The task is to find, among 10 crystals of space group Cm, a crystal whose formation energy is -0.3468 eV/atom, with a tolerance of 0.0300 eV/atom. Each candidate is calculated in turn using PBEsol in VASP.

For each candidate, the volume per atom is already known from previous calculations. These values are collected below.

```
candidate      volume per atom (Å³)
Sn3Pb3TeSe2S3                26.715
Al4As3P                      22.273
Al2In4PN5                    15.024
Si11C                        18.122
Hf2CoNi3Si4                  13.167
Al4In2SbAs3P2                24.644
Tl2CdSnSb4                   35.514
AlGa3GeSb2Te                 27.598
Ta2Nb4S15                    22.409
Al7As2P3N2                   17.457
```

Since earlier results for crystals of space group Cm show the formation energy mostly to be higher when the volume per atom is larger, the candidates are chosen with this in mind.

For the first candidate, Si11C, the formation energy comes out at 0.1334 eV/atom. That is too high, so the next candidate is a crystal with a smaller volume per atom: Hf2CoNi3Si4, whose volume per atom is 13.167 Å³. It gives -0.8212 eV/atom. The last two results, taken on a straight line, point to a volume per atom of about 15.629 Å³. We therefore take Al2In4PN5, whose volume per atom of 15.024 Å³ is nearest, and obtain -0.3290 eV/atom. This is the crystal that was sought, so the search stops after three runs.